Searching crystals of three elements for a given mean nearest-neighbour distance

Among 10 crystals of three elements, we look for one with a mean nearest-neighbour distance within 0.0300 Å of 2.7358 Å. Calculations with RPBE in SIESTA are run for one candidate at a time.

Each candidate's mean atomic mass is already available, as the table shows.

```
candidate  structure  mean atomic mass (u)
Ti2CS       P6_3/mmc                    35
Be2HgS3       P6_3mc                    52
ZrNbN2        P4/mmm                    53
Al2PN          P-4m2                    25
Mg2CdPb         Pmm2                    92
In2AsP         P-4m2                    84
MgAl2S4       spinel                    30
MgSnN2          P3m1                    43
SrAl2Ge2       P-3m1                    57
ZrTiO4        Pmc2_1                    34
```

The choice is guided by earlier results for crystals of three elements, in which a higher mean atomic mass mostly comes with a larger mean nearest-neighbour distance.

We begin with Ti2CS. Its mean nearest-neighbour distance comes out as 2.2665 Å. This is too low, so the next candidate should have a higher mean atomic mass: SrAl2Ge2, with 57 u. It gives 2.7364 Å. This meets the target: SrAl2Ge2 gives 2.7364 Å, close enough to 2.7358 Å.